The question addressed here is which of 13 crystals of space group P3m1 has a band gap of 1.242 eV, within 0.060 eV. The band gap is calculated with r2SCAN+D3(BJ) in GPAW for one candidate at a time. The geometries were not relaxed anew here, but taken from an earlier relaxation with PBEsol.

The search can draw on the mean atomic mass, known for every candidate and set out in the table below.

<table>
<tr><th>candidate</th><th>mean atomic mass (u)</th></tr>
<tr><td>ZnCdSe2</td><td>84</td></tr>
<tr><td>Cu5AuI6</td><td>106</td></tr>
<tr><td>Mg3Cd3Se5S</td><td>70</td></tr>
<tr><td>Al4BiAs3</td><td>68</td></tr>
<tr><td>MgZnAsI</td><td>73</td></tr>
<tr><td>AlCuTe2</td><td>86</td></tr>
<tr><td>AlGaInP3</td><td>51</td></tr>
<tr><td>Zn2Cd2SeS3</td><td>66</td></tr>
<tr><td>CuAgAuBi</td><td>144</td></tr>
<tr><td>AlSbPN</td><td>48</td></tr>
<tr><td>AlGa4InP6</td><td>51</td></tr>
<tr><td>In2SbAs</td><td>107</td></tr>
<tr><td>Al2Cu2Ag2Au3</td><td>110</td></tr>
</table>

Earlier results for crystals of space group P3m1 show that those with a higher mean atomic mass mostly have a smaller band gap, and this trend guides the choice of candidates. For the first candidate, AlGaInP3, the result is 1.554 eV. The result lies above the target, so the next candidate should have a higher mean atomic mass. This is Zn2Cd2SeS3, whose mean atomic mass is 66 u, and it yields 1.305 eV. From a straight line through the last two results, the target should correspond to a mean atomic mass of roughly 70 u, and the nearest remaining candidate, Mg3Cd3Se5S with 70 u, gives 1.849 eV. The outcome for Mg3Cd3Se5S goes against the rule of thumb, since it lies further from the target, and so the mean atomic mass cannot be all that matters. The search carries on. Because the value exceeds the target, ZnCdSe2 is tried next, since its mean atomic mass of 84 u is higher. It returns 1.273 eV. It follows that this is the crystal being looked for, found after four runs.